Question: which of 9 crystals of three elements reaches a Debye temperature of 576 K, within 20 K? Candidates are taken one by one and calculated with MACE-MPA-0 in MACE 0.3.16. Earlier calculations give the following values of volume per atom for the candidates.

| candidate | structure | volume per atom (Å³) |
|---|---|---|
| Zr2CO | P4/mmm | 12.572 |
| ZnCd2S3 | P3m1 | 24.201 |
| GaIn3As4 | P-43m | 28.231 |
| TiMoN2 | R-3m | 9.907 |
| Zn3CdO4 | Pm-3m | 11.178 |
| Zr5Hf3N8 | P-6m2 | 12.035 |
| B12SbP | R3m | 9.796 |
| Ni2Pt3Ru5 | P2/m | 13.905 |
| Ni3IrSi4 | Pm | 12.768 |

To choose among the candidates, we use what earlier results show for crystals of three elements: a larger volume per atom mostly comes with a lower Debye temperature.

We start with Ni2Pt3Ru5. Its Debye temperature comes out as 409 K. The value falls short, so the next choice is B12SbP, with a smaller volume per atom of 9.796 Å³. It comes out at 867 K. A linear estimate through the last two points gives a volume per atom of about 12.407 Å³. The remaining crystal closest to that is Zr2CO, at 12.572 Å³. It comes out at 583 K. That matches the target 576 K within the tolerance, and the search ends after three runs.